Which strain along [111] under uniaxial stress gives BaZrO3 (cubic perovskite) a uniaxial stress of −5.4 GPa, to within 0.5 GPa? Calculations with rigid-ion Morse in LAMMPS are used to find out. Consider only -2.4, -1.2, +1.2 and +2.4 %, since runs at any other setting are not possible here.

At +2.4 %, the calculation yields 5.1 GPa. With the value too high, the next setting is chosen on the side indicated by the fact that more stretching needs more tensile stress. This is +1.2 %, and the result is 2.6 GPa. Drawing a straight line through the last two results puts the target near −2.6 %. The closest setting available is −2.4 %. It gives −5.2 GPa. The result is within the tolerance of the target value, so no further run is needed. The search took three runs.